The aim here is to find the biaxial strain in the (100) plane at which NbAlB4 (Pmmm) has a mean nearest-neighbour distance of 1.9739 Å, to within 0.0020 Å. The runs were done with PBE in VASP. Calculations are available only at the following settings: -1.2, 0, +1.2 and +2.4 %.

At +2.4 %, the starting point, the result is 1.9861 Å.

The value so far is too high. Since stretching a crystal usually moves its atoms apart, the next setting to try is 0 %, which gives 1.9620 Å.

A straight line through the last two runs reaches the target at about +1.2 %. The nearest available setting is +1.2 %, which gives 1.9742 Å.

That is close enough to the target of 1.9739 Å, and the search ends.